Problem: which of 11 films with (100) faces has an ionisation energy of 5.823 eV, within 0.090 eV? The ionisation energy is calculated for one candidate at a time with r2SCAN+D3(BJ) in the unnamed code. From earlier calculations we already have the band gap for every candidate:

| candidate | crystal structure | film | band gap (eV) |
|---|---|---|---|
| ZrSO(100) | P4/nmm | 9.0 Å | 1.9 |
| ZrTiO4(100) | I-4m2 | 7.8 Å | 3.4 |
| SrCaO4(100) | I422 | 12.1 Å | 2.9 |
| Zn2GeSnAs4(100) | I-4 | 8.6 Å | 0.3 |
| Ag2HgGeSe4(100) | I-42m | 8.8 Å | 0.7 |
| AlGa4P5(100) | Imm2 | 3.9 Å | 2.2 |
| MgZnHgTe3(100) | Imm2 | 11.2 Å | 1.6 |
| LaSbO4(100) | Pbcn | 8.1 Å | 3.1 |
| CdSO4(100) | Pmn2_1 | 6.5 Å | 3.7 |
| GaAlN2(100) | P-4m2 | 4.7 Å | 1.8 |
| BaBiClO2(100) | Cmcm | 8.7 Å | 2.1 |

Here we rely on earlier results for films with (100) faces, in which a larger band gap mostly goes together with a higher ionisation energy. To start, we take ZrTiO4(100), which gives 7.032 eV. To bring the result down, the search picks a crystal with a smaller band gap: AlGa4P5(100) (2.2 eV). It gives 5.900 eV. This is the crystal we were looking for, so the search ends.